Identifying a crystal with the target effective electron mass among crystals of three elements

Candidates from 10 crystals of three elements are calculated one by one with GLLB-SC in GPAW 26.7.0 until one has an effective electron mass of 0.60 mₑ within 0.02 mₑ. Before the calculations, each structure was relaxed with PBEsol. Earlier calculations give the following values of minimum direct gap for the candidates.

| candidate | minimum direct gap (eV) |
|---|---|
| InAgO2 (R-3m) | 2.1 |
| Al4Sb3As (Cm) | 1.7 |
| K3IO (Pm-3m) | 4.4 |
| Mg3CdO4 (Cm) | 3.6 |
| SiGeO4 (I-4) | 8.4 |
| ZnSn2F6 (Immm) | 5.5 |
| Pb2SeS (P-3m1) | 2.2 |
| Zn3CdSe4 (P-43m) | 2.0 |
| Zn2HgTe3 (P3m1) | 0.8 |
| Ga3InP4 (Cm) | 2.1 |

Previous results for crystals of three elements link a larger minimum direct gap mostly to a larger effective electron mass, and the choice is based on this.

The first candidate, Zn3CdSe4, gives 0.11 mₑ. Since the result is too low, we turn to a larger minimum direct gap and take SiGeO4 (8.4 eV). It gives 0.61 mₑ. It is thus the crystal sought, identified after two runs.